The question here is at which biaxial strain in the (0001) plane the Fermi velocity of AgAu2Sn (P-6m2) reaches 8.38 ×10⁵ m/s, within 0.07 ×10⁵ m/s. We answer it with PBEsol calculations in CP2K 2026.2. The settings we can run are -0.8, 0, +0.8 and +1.6 %, and those are the only ones available to us.

Starting at 0 %, we get 8.57 ×10⁵ m/s. The result is too high, and we need a second point to know which way to move. At -0.8 % we get 8.22 ×10⁵ m/s. No setting hits the target here. The neighbours -0.8 % and 0 % bracket 8.38 ×10⁵ m/s, yet both miss by more than the tolerance. The nearest result comes from -0.8 %, at 8.22 ×10⁵ m/s, and a straight line between the two puts the crossing near -0.43 %.